# Pressure required for a target density in Pd2Ge (P6_3/mmc)

At which pressure does the density of Pd2Ge (P6_3/mmc) reach 10.91 g/cm³, within 0.03 g/cm³? This is answered with PBEsol calculations in VASP. The available settings are limited to 0, 2.5, 5, 7.5 and 10 GPa.

The search begins at 0 GPa, with a result of 10.82 g/cm³.

The value is too low. Since pressure raises the density, the next setting is 2.5 GPa, which gives 10.96 g/cm³. No setting meets the tolerance. The target 10.91 g/cm³ lies between the results of the neighbouring settings 0 GPa and 2.5 GPa, but neither is close enough. The closest is 2.5 GPa, at 10.96 g/cm³. Linear interpolation between the two reaches the target at about 1.6 GPa.